## Progress report: biaxial strain in the (0001) plane and the density of HfCd2 (P6_3/mmc)

The aim of this search is the biaxial strain in the (0001) plane that brings the density of HfCd2 (P6_3/mmc) to 11.218 g/cm³ within 0.030 g/cm³. All runs use PBEsol in VASP. For this question I am limited to the settings -2, -1, 0, +1 and +2 %, and I cannot place runs between them.

I started at 0 %, which gives 11.087 g/cm³.

The value so far was too low. Since stretching a crystal usually lowers its density, I moved to −1 %, on the side this points to, and obtained 11.226 g/cm³.

With that, the target of 11.218 g/cm³ is met within the tolerance, after two runs in total.